This section determines the strain along [11-20] under uniaxial stress at which Ti (hcp) has a density of states near the Fermi level of 1.06 states/eV per atom, to within 0.01 states/eV per atom, using PBE calculations in FLEUR. I took the structures from an earlier relaxation with PBEsol. Only a fixed set of settings could be run, namely 0, +1.5, +3 and +4.5 %.

A first run at 0 % resulted in 1.04 states/eV per atom. At the extreme setting used first, the result came out too low. This left settings on one side only, and the following run, at +3 %, gave 1.10 states/eV per atom.

A straight line through the last two runs reaches the target at about +1.0 %. The nearest available setting is +1.5 %, and it gave 1.06 states/eV per atom. This falls within the tolerance, and the search was complete.